## Results of the shear modulus search over crystals that contain nitrogen

To find which of 12 crystals that contain nitrogen reaches a shear modulus of 20 GPa (within 4 GPa), I calculated candidates one after the other using MACE-MPA-0 in MACE.

For each candidate, the formation energy is known from previous calculations:

```
candidate    structure  formation energy (eV/atom)
GaInN2            R-3m                       0.146
ZrHf2Nb2N5        R-3m                      -1.489
TaMo5N6           P3m1                      -0.315
ZrHf4C4N           R3m                      -1.195
Al2Ga2Sb2PN         P2                      -0.224
ScAlIn4N6           Cm                      -0.467
Al3P2N            C222                      -0.757
AlInSbN           P3m1                      -0.070
HfV5CN5           P3m1                      -0.875
AlGa3P2N2           Cm                      -0.386
Zr2Si3GeN8        C2/m                      -0.692
Zr2CrN3         I4/mmm                      -1.269
```

Among crystals that contain nitrogen, a higher formation energy has mostly gone with a lower shear modulus in earlier results. That steered which candidate I picked next. First up was AlGa3P2N2, with a result of 41 GPa. To bring the value down, I chose Al2Ga2Sb2PN, with a higher formation energy of -0.224 eV/atom, and it gave 19 GPa. That matches the target of 20 GPa, so the search among the crystals ended here after two runs.